Among 12 crystals that contain manganese, which has a volume per atom of 13.453 Å³? We accept a deviation of 0.200 Å³. The volume per atom comes from PBE calculations in the unnamed plane-wave code, one candidate at a time. The table gives the known mean atomic mass of each candidate.

| candidate | structure | mean atomic mass (u) |
|---|---|---|
| Ta2MnCrW2 | C2/m | 139.4 |
| MnGaInO4 | R3m | 43.4 |
| Mn3Co3Sn2 | Amm2 | 72.4 |
| MnF2 | rutile | 31.0 |
| MnFeCo2Ni4 | Pmm2 | 57.9 |
| Mn2As | P-62m | 61.6 |
| Mn3Zn2Co6Sb | P-3m1 | 64.2 |
| Ca4Mn2Ga2O11 | P4/mmm | 30.8 |
| HfMn | WC type | 116.7 |
| Ca4Mn2In2O11 | P4/mmm | 35.6 |
| MnRuAs | P-62m | 77.0 |
| TiMnP2 | P-3m1 | 41.2 |

A guide for crystals that contain manganese: when the mean atomic mass is higher, the volume per atom is mostly larger. Earlier results show this. The first candidate is MnFeCo2Ni4. Its volume per atom comes out as 11.221 Å³. This lies below the target. We move to a higher mean atomic mass and pick HfMn (116.7 u). It gives 18.256 Å³. A straight line through the last two results puts the target at a mean atomic mass of about 76.6 u. The closest remaining candidate is MnRuAs, at 77.0 u. It gives 14.803 Å³. With a straight line through the last two results, we expect the target near a mean atomic mass of 61.5 u. We take Mn2As (61.6 u) and get 13.486 Å³. The target was 13.453 Å³, and this crystal meets it. We stop after four runs.